Using VASP 6.6.1 with PBE, we look for the biaxial strain in the (0001) plane at which the minimum optical phonon frequency of ZnSnO3 (R3c) comes to 94.12 cm⁻¹, to within 0.50 cm⁻¹. Runs are possible only at 0, +1, +2 and +3 %.

Starting at 0 % yields 103.74 cm⁻¹. With the first run at a limit of the range and its value too high, the remaining choices all lie on one side. The run at +1 % yields 98.71 cm⁻¹. Drawing a straight line through the last two points puts the target near +1.9 %, so +2 % comes next and gives 95.99 cm⁻¹. A straight line through the last two runs reaches the target at about +2.7 %. The nearest available setting, +3 %, gives 93.88 cm⁻¹. This falls within the tolerance, so the search for 94.12 cm⁻¹ ends with four runs.